A mean nearest-neighbour distance target and a screen of crystals of space group I4/mmm

The question is which of 9 crystals of space group I4/mmm has a mean nearest-neighbour distance of 2.417 Å, within 0.020 Å. The mean nearest-neighbour distance is calculated with r2SCAN in VASP, one candidate at a time.

The table lists the known mean atomic mass for each candidate.

| candidate | mean atomic mass (u) |
|---|---|
| BaFe2P2 | 62.19 |
| Al3InN4 | 31.47 |
| PtGe2 | 113.45 |
| Cu2Pt | 107.39 |
| CaAu3 | 157.75 |
| HfCu2 | 101.86 |
| Sn4PbTe5 | 132.00 |
| Li3Pd | 31.81 |
| Al4Cu | 34.29 |

The choice is guided by a trend seen in earlier results for crystals of space group I4/mmm: a higher mean atomic mass mostly goes with a larger mean nearest-neighbour distance. Starting with PtGe2, the result is 2.561 Å. To bring the value down, HfCu2 is next, as its mean atomic mass is lower (101.86 u). The result is 2.629 Å. Here HfCu2 breaks the rule of thumb, moving away from the target, so more than mean atomic mass matters. Since the result is above the target, I picked BaFe2P2, with a lower mean atomic mass of 62.19 u, and got 2.415 Å. This crystal matches 2.417 Å within tolerance, which ends the search.